# Searching among crystals of three elements for a prescribed maximum zone-centre phonon frequency without LO shift

To identify which of 15 crystals of three elements reaches a maximum zone-centre phonon frequency without LO shift of 409.8 cm⁻¹ within 20.0 cm⁻¹, the maximum zone-centre phonon frequency without LO shift is calculated candidate by candidate with PBE as implemented in GPAW 26.7.0. The following table lists the candidates together with their mean nearest-neighbour distance, taken from earlier calculations.

| candidate | structure | mean nearest-neighbour distance (Å) |
|---|---|---|
| In3AsP2 | I-4m2 | 2.5972 |
| AlInP2 | R3m | 2.4278 |
| Ga2InAs3 | Imm2 | 2.5228 |
| TaAlCo2 | P4/mmm | 2.5314 |
| GaInAs2 | P-4m2 | 2.5565 |
| ZnHg2Te3 | Imm2 | 2.7414 |
| Li2HCl | P4/mbm | 2.2042 |
| LiCdAg2 | Heusler | 2.8580 |
| NaLiHg | P-6m2 | 3.0271 |
| RbLaCl4 | R-3m | 2.9436 |
| HfTi2C3 | P-3m1 | 2.2130 |
| CaCuF3 | P2/m | 1.9885 |
| Cd2SeS | P4/mmm | 2.8059 |
| BaCa2F6 | Immm | 2.4329 |
| SrPbF4 | R-3m | 2.5480 |

Earlier results indicate that, within crystals of three elements, the maximum zone-centre phonon frequency without LO shift mostly falls as the mean nearest-neighbour distance rises: those with a larger mean nearest-neighbour distance have a lower maximum zone-centre phonon frequency without LO shift. The search was directed on this basis. The first candidate is Cd2SeS, for which a maximum zone-centre phonon frequency without LO shift of 185.3 cm⁻¹ is obtained. To raise the result, a crystal with a smaller mean nearest-neighbour distance is selected: Ga2InAs3 (2.5228 Å). Its calculation yields 250.8 cm⁻¹. The result lies below the target. Accordingly, Li2HCl, whose mean nearest-neighbour distance of 2.2042 Å is smaller, is calculated next and gives 897.6 cm⁻¹. A linear estimate from the two most recent results suggests a mean nearest-neighbour distance of roughly 2.4445 Å. The closest candidate left is BaCa2F6, at 2.4329 Å, which yields 353.5 cm⁻¹. A straight line through the last two results places the target at a mean nearest-neighbour distance of about 2.4092 Å. Of the remaining candidates, AlInP2 comes nearest (2.4278 Å) and gives 409.7 cm⁻¹. This crystal meets the target within the tolerance and is thus the one being looked for.